# A worked search: matching a target Debye temperature among crystals that contain phosphorus

Our question: among 9 crystals that contain phosphorus, which one has a Debye temperature of 266.55 K, to within 10.00 K? Each candidate is calculated separately with PET-MAD-S 1.6+D3(BJ) in UPET. Here is the mean atomic mass of each candidate, known before the search begins.

| candidate | structure | mean atomic mass (u) |
|---|---|---|
| AlGa3In2P6 | C2 | 54.3 |
| RuAsP | Pmn2_1 | 69.0 |
| Al2In2SbAs2P | Pm | 73.3 |
| IrPS | Pmn2_1 | 85.1 |
| LiHgP | half-Heusler | 79.5 |
| Al3GaPN3 | P6_3mc | 28.0 |
| AlGaIn2P4 | Pmm2 | 56.3 |
| Al6SbAs4P | C222 | 51.2 |
| AgPO3 | Fd-3m | 37.4 |

Earlier results for crystals that contain phosphorus show that those with a higher mean atomic mass mostly have a lower Debye temperature. We can use this to guide our choice. We start with AlGa3In2P6. The calculation gives 378.14 K. We are above the target, so we go to Al2In2SbAs2P, whose mean atomic mass of 73.3 u is higher. This gives 285.94 K. A linear estimate from the last two results suggests a mean atomic mass of about 77.3 u. Among the crystals still left, LiHgP is nearest, at 79.5 u. Its result is 271.63 K. This crystal matches the target closely enough, and the search is complete.